We seek the thickness of a film with (110) faces at which TaCoSb (half-Heusler) has a surface energy of 1.29 J/m². A deviation of 0.02 J/m² is accepted. The surface energy is calculated with PBE, using GPAW 26.7.0. Calculations are available only at the following settings: 4.2, 6.3, 8.4 and 10.5 Å.

At 8.4 Å, the starting point, the value is 0.99 J/m².

The value is too low, but one run gives no direction. A further run at 10.5 Å is needed. It yields 0.98 J/m².

This step took us in the wrong direction. A run at 6.3 Å, on the other side, gives 1.15 J/m².

Progress was made, but not enough. Moving further, to 4.2 Å, we obtain 1.30 J/m².

This lies within the tolerance of the target, so the search ends.